Identifying a crystal with a chosen minimum direct gap among films that contain gallium

The minimum direct gap is to be calculated, candidate by candidate, for 15 films that contain gallium until one matches 1.351 eV within 0.060 eV. All runs use PBE in VASP 6.6.1. Earlier calculations give the mean nearest-neighbour distance of each candidate:

```
candidate,crystal structure,film,mean nearest-neighbour distance (Å)
Ga3BiAs2(100),I-4m2,4.2 Å,2.49
GaIn4Sb3As2(11-20),R3m,6.8 Å,2.70
Ga5SbP4(100),Imm2,4.0 Å,2.35
Al3Ga2As5(100),–,"8 Å, As at the surface",2.46
AlGa2As2P(010),Imm2,4.0 Å,2.37
GaInAs2(11-20),R3m,8.4 Å,2.52
Ga2SbP(11-20),P3m1,4.1 Å,2.40
ScGaN2(11-20),P3m1,10.2 Å,1.97
Ga3Sb2As(11-20),P3m1,8.6 Å,2.58
Ga3SbAs2(010),Imm2,18.8 Å,2.52
AlGaInSb3(11-20),P3m1,9.0 Å,2.71
Ga5Sb3As2(11-20),R3m,8.5 Å,2.58
Ga2SbAs(11-20),P3m1,8.4 Å,2.52
Al3Ga2AsP4(11-20),R3m,3.9 Å,2.32
YSc2GaN4(110),–,"10 Å, Ga at the surface",2.17
```

The choice of the next candidate follows a trend seen in earlier results for films that contain gallium: a larger mean nearest-neighbour distance mostly accompanies a smaller minimum direct gap.

The first candidate is Ga5Sb3As2(11-20), with a minimum direct gap of 0.880 eV. To raise the result, the search moves to a smaller mean nearest-neighbour distance with Ga2SbP(11-20) (2.40 Å), which gives 1.587 eV. Drawing a straight line through the last two results suggests a mean nearest-neighbour distance near 2.46 Å. The nearest remaining candidate is Al3Ga2As5(100) (2.46 Å), giving 1.167 eV. The search ends without a match. The results so far and the guiding rule place the wanted crystal at a mean nearest-neighbour distance between 2.40 Å and 2.46 Å, yet no untried candidate lies in that interval. The closest result, 1.167 eV, belongs to Al3Ga2As5(100).